The mean nearest-neighbour distance of TiNbN2 (P-6m2) is to be brought to 2.1847 Å, within 0.0009 Å, by adjusting the strain along [0001] under uniaxial stress. Each setting is calculated with optB88-vdW using CP2K. Calculations are available only at the following settings: 0, +1, +2 and +3 %.

A first calculation at 0 % gives 2.1663 Å. As the result to date is too low, and because stretching a crystal usually moves its atoms apart, the search moves to +2 %. This gives 2.1782 Å. The last two runs, joined by a straight line, point to about +3.1 %. The nearest setting that can be used is +3 %, giving 2.1845 Å. That is close enough to 2.1847 Å, and no further runs are made. In total three runs were needed.

The table below lists every run described above, in the order in which it was carried out.

| strain (%) | mean nearest-neighbour distance (Å) |
|---|---|
| 0 | 2.1663 |
| 2 | 2.1782 |
| 3 | 2.1845 |